We look for the pressure at which the minimum direct gap of CsPb2Cl5 (I4/mcm) reaches 3.845 eV, within 0.006 eV, using PBEsol in Quantum ESPRESSO 7.5. Only the settings 0, 1, 2 and 3 GPa are available for runs.

We start at 0 GPa and obtain 3.902 eV. Since the opening run used a limiting setting and its value was too high, only one side is left to try. Running 1 GPa next gives 3.898 eV. Not far enough yet. The next run, at 3 GPa, yields 3.792 eV. The linear estimate from the last two runs is about 2.0 GPa. At 2 GPa, the nearest setting available, the result is 3.846 eV. Since this falls within the tolerance, no further run is needed.